## Looking through crystals that contain gallium for a given longitudinal speed of sound

The aim is to find, among 10 crystals that contain gallium, a crystal whose longitudinal speed of sound is 5.52 km/s within 0.20 km/s. We calculate one candidate after another, using PET-MAD-S 1.6 in UPET.

Earlier calculations provide the mean nearest-neighbour distance of every candidate. We collect them in the following table.

```
candidate     structure  mean nearest-neighbour distance (Å)
Sc3GaN4            R-3m                                2.199
AlGa4N5             R3m                                1.929
Ga2In2BiSbP2       P3m1                                2.582
AlGa7Sb4As4          Pm                                2.519
YGaN2             P-4m2                                2.066
Al2GaSb2As        I-4m2                                2.578
GaCuTe2        I4_1/amd                                2.771
Li5GaTeN2        P4/mmm                                2.114
YGa2N3            P-3m1                                2.201
NbGaBr6             R-3                                2.601
```

Previous results for crystals that contain gallium point to a simple trend, in which those with a larger mean nearest-neighbour distance mostly have a lower longitudinal speed of sound. The choice of candidates follows this trend.

We start with Sc3GaN4, which gives 8.81 km/s. The result is above the target, so we pick a crystal with a larger mean nearest-neighbour distance. NbGaBr6, at 2.601 Å, gives 2.07 km/s. That is too low, so next comes a crystal with a smaller mean nearest-neighbour distance: YGa2N3, whose mean nearest-neighbour distance is 2.201 Å. It gives 7.05 km/s. Too high, so we move to a larger mean nearest-neighbour distance and try AlGa7Sb4As4 (2.519 Å). Its result is 4.45 km/s. No untried candidate has a mean nearest-neighbour distance between 2.201 Å and 2.519 Å, which is where the results so far and the search rule place the wanted crystal. The search therefore closes here, after four runs, with AlGa7Sb4As4's 4.45 km/s as the closest result.